The aim is to find the biaxial strain in the (0001) plane at which YScGaN3 (P3m1) has a minimum direct gap of 1.663 eV to within 0.020 eV. Each run is a PBEsol calculation in Quantum ESPRESSO 7.5. Only -3.6, -2.4, -1.2 and 0 % can be used as settings for the runs.

A first calculation at −2.4 % returns 1.581 eV. This is too low, and one run does not show which way to go. A second run at 0 % gives 1.726 eV. A linear estimate from the last two points gives about −1.0 %. The closest setting available, −1.2 %, gives 1.658 eV. That matches the target of 1.663 eV within the tolerance, and the search stops here.